Aim of this experiment: find the biaxial strain in the (0001) plane that brings the minimum direct gap of ZnS (P6_3mc) to 2.023 eV (tolerance 0.010 eV). Method: PBEsol, as implemented in VASP. In this protocol, the allowed settings are fixed to -1.6, -0.8, 0, +0.8 and +1.6 %. Intermediate settings cannot be run.

Run 1 is made at -1.6 %. Result: 2.126 eV. Because the opening run was made at an extreme setting and already gave a value that is too high, the search can only move in one direction. We continue with 0 %, which yields 2.104 eV. The last change helped but did not go far enough. Going on to +0.8 % gives 2.020 eV. That is close enough to the target, and no further run is needed. Between the runs, an interpolation puts the exact target of 2.023 eV near +0.771 %.